The task: among 9 crystals of space group Cmcm, find one whose band gap is 10.29 eV, within 0.40 eV. We run HSE06 in the unnamed code for one crystal at a time.

We do not need to calculate the mean atomic mass. It is known for all candidates:

```
candidate  mean atomic mass (u)
Zr2HfAlN                  80.39
NaBF4                     18.30
InI                      120.86
LiBF4                     15.62
MoB                       53.38
MgTi2O5                   25.00
HfPb2                    197.63
InBr                      97.36
InCl                      75.13
```

Earlier results for crystals of space group Cmcm link the two properties the opposite way: a higher mean atomic mass mostly comes with a smaller band gap. This holds for crystals of space group Cmcm, and we use it to guide the choice. First candidate: InBr. Its band gap is 1.75 eV. We are below the target. So we look for a lower mean atomic mass. LiBF4, at 15.62 u, gives 10.82 eV. A straight line through the last two results puts the target at a mean atomic mass of about 20.40 u. Of the crystals left, NaBF4 comes nearest, at 18.30 u. It gives 10.26 eV. It meets the target within the tolerance. We have found our crystal.